Calculations with HSE06@PBE in GPAW 26.7.0 are used to determine the strain along [0001] under uniaxial stress at which the band gap of ZrPtS4 (P3m1) equals 1.218 eV, within 0.008 eV. The crystal structures had been relaxed with PBE+D3(BJ) before these calculations were made. Calculations can be carried out at the following settings only: -0.8, 0, +0.8 and +1.6 %.

At +0.8 %, the calculation yields 1.263 eV. A value above the target is obtained, and a second point is needed to see the trend. At +1.6 %, the result is 1.312 eV. Drawing a straight line through the two most recent results places the target at about +0.07 %. The calculation is carried out at 0 %, the setting closest to this, giving 1.214 eV. This is within the tolerance, and the search is ended.